Finding the share of Al replaced by Ga that gives AlAs (rock salt) a target mean nearest-neighbour distance

We look for the share of Al replaced by Ga that brings the mean nearest-neighbour distance of AlAs (rock salt) to 2.6544 Å, with a tolerance of 0.0020 Å. Each run uses PET-OMat-S in UPET. Only the settings 0, 25, 50, 75 and 100 % are available for runs.

A first calculation at 75 % gives 2.6824 Å. Too high, and with only one point you cannot tell the direction. The next run, at 50 %, gives 2.6719 Å. The last two runs, joined by a straight line, suggest about 8 %. The closest available choice is 0 %, and it yields 2.6539 Å. With this result the search is complete.